We want to find the biaxial strain in the (11-20) plane at which In3Ni2 (P-3m1) has a mean nearest-neighbour distance of 2.629 Å, give or take 0.002 Å. To do so, we run calculations with r2SCAN+rVV10 in the unnamed plane-wave code. It helps to keep in mind that the calculations cover just -1, 0, +1 and +2 %, and nothing beyond these settings.

The search opens at 0 %, with a result of 2.619 Å. The value so far is too low. Since stretching a crystal usually moves its atoms apart, the next setting to try is +2 %, on the side this points to. It gives 2.639 Å. A linear estimate from the last two runs puts the target near +1.0 %. The nearest setting we can use is +1 %, and it yields 2.629 Å. With this, the target of 2.629 Å is met within the tolerance, and no further runs are needed.